The biaxial strain in the (001) plane is adjusted until the density of BaSrTi2O6 (Fm-3m) lies within 0.008 g/cm³ of 5.448 g/cm³. Each run uses r2SCAN as implemented in GPAW. Only the settings -0.75, 0, +0.75 and +1.5 % are accessible in the calculations.

The first run, at 0 %, gives 5.562 g/cm³.

The value obtained so far was too high. It is known that stretching a crystal usually lowers its density. The next run therefore used +0.75 %, on the side this points to. It gave 5.507 g/cm³.

A linear estimate puts the target at roughly +1.55 %. The nearest setting, +1.5 %, gives 5.451 g/cm³.

This value is within the tolerance. The search ends after three runs.